Search for a target phonon-limited resistivity at 300 K among crystals of two elements

The aim is to find which of 10 crystals of two elements has a phonon-limited resistivity at 300 K of 21.47 μΩ cm, within 1.00 μΩ cm. The phonon-limited resistivity at 300 K is calculated with PBEsol in the unnamed plane-wave code, one candidate at a time.

For each candidate, the Fermi velocity has already been calculated. These values are given in the table that follows.

```
candidate          mean Fermi velocity (×10⁵ m/s)
MoGe (WC type)                               4.14
TiS (P4/nmm)                                 3.49
WMo (P2_1/m)                                 7.40
ZrOs (CsCl type)                             9.41
TaAu3 (P4/mmm)                               6.73
AlNi (WC type)                               6.24
Cu2Ir (CdI2 type)                            4.23
V2Sn (I4/mmm)                                3.30
TiSi (rock salt)                             3.51
WMo (Cmmm)                                   7.77
```

Earlier results for crystals of two elements show that those with a higher Fermi velocity mostly have a lower phonon-limited resistivity at 300 K. This guides the choice of candidates.

The first candidate is WMo (P2_1/m), whose phonon-limited resistivity at 300 K comes out as 5.34 μΩ cm. This is too low, so the next candidate should have a lower Fermi velocity: AlNi, with 6.24 ×10⁵ m/s. It gives 4.77 μΩ cm. With AlNi, the result moves away from the target rather than toward it. The Fermi velocity is evidently not all that counts, and further candidates are needed. Since the result is below the target, a crystal with a lower Fermi velocity is chosen next. This is MoGe, whose Fermi velocity is 4.14 ×10⁵ m/s, and its result is 14.23 μΩ cm. The result lies below the target, so the search turns to V2Sn, whose Fermi velocity of 3.30 ×10⁵ m/s is lower. Its calculated value is 21.96 μΩ cm. Since this result is within the tolerance of the target value, the search among the candidates is complete.